This part records a search among 16 crystals that contain lanthanum for a mean nearest-neighbour distance of 3.0501 Å, within 0.0400 Å. Each candidate was calculated on its own with PBEsol in VASP. For all candidates the mean atomic mass was known beforehand, as listed here.

```
candidate           mean atomic mass (u)
LaYCl6 (P-6)                          55
LaTiAgO4 (I4mm)                       51
Cs2LaAgCl6 (Fm-3m)                    73
LaRuSi (P6_3/mmc)                     89
LaScO3 (R32)                          46
LiLa3Au2O6 (C2/m)                     76
La2Y2N3F3 (Pm)                        55
La2Al6CuAu (P4mm)                     70
LaScAlBiO6 (I-4)                      52
NaLaO2 (I4_1/amd)                     48
La4As3P (Pm-3m)                      101
La2Be3Sb4 (P-6m2)                     88
LaAg2 (P6/mmm)                       118
LiLaBi2 (P4/nmm)                     141
LaTl3 (Cu3Au type)                   188
LaAuO2 (Pnnm)                         92
```

Among crystals that contain lanthanum, the earlier calculations mostly pair a higher mean atomic mass with a larger mean nearest-neighbour distance. I applied this rule only to crystals that contain lanthanum when choosing the next candidate.

1. The first candidate was LaScAlBiO6. Its mean nearest-neighbour distance came out as 2.0248 Å.
2. The value lies below the target, so I went on to LiLaBi2, whose mean atomic mass is higher (141 u). It gave 3.0555 Å.

This crystal is the one I was looking for, so the search ends here.